The aim is to find, among 11 crystals of space group P-4m2, one with a transverse speed of sound of 1.50 km/s, within 0.05 km/s. Candidates are calculated one by one with PBEsol in VASP. The table lists the mean nearest-neighbour distance of each candidate, taken from earlier calculations.

```
candidate   mean nearest-neighbour distance (Å)
MgZnS2                                    2.361
HgCdSe2                                   2.645
In3CuP2Te2                                2.555
Al3AsP2                                   2.389
GeSnPb2                                   2.797
MgHgSe2                                   2.594
LuYPt2Sb2                                 2.805
Ga3CuP2Te2                                2.434
Mg2ZnCdTe4                                2.737
Al3CuP2Te2                                2.444
Mg2Ag2SbAs                                2.733
```

Earlier results for crystals of space group P-4m2 suggest that a larger mean nearest-neighbour distance usually comes with a lower transverse speed of sound. The search uses this.

First: MgZnS2. Result: 2.81 km/s.

Since the value is too high, HgCdSe2 is tried next for its larger mean nearest-neighbour distance of 2.645 Å. It gives 1.46 km/s.

This is the crystal that was looked for, so the search ends.